## Determination of the biaxial strain in the (001) plane that yields a target minimum direct gap in SiO2 (rutile)

The target is a minimum direct gap of 5.152 eV for SiO2 (rutile), within 0.020 eV. The corresponding biaxial strain in the (001) plane is located by a sequence of PBE calculations in FLEUR MaX-R8.1. All values refer to crystal structures that had been relaxed with PBEsol in an earlier step. Calculations can be carried out only at 0, +0.75, +1.5 and +2.25 %.

The initial run is made at 0 % and yields 5.391 eV.

The search began at an extreme of the available settings. The value obtained there was too high, which leaves only settings on one side. Of these, +0.75 % is taken next and gives 5.271 eV.

A linear estimate from the last two runs gives about +1.49 %. Since +1.5 % is the nearest available setting, it is used next, yielding 5.159 eV.

The result is within the tolerance, so the search is complete after three runs.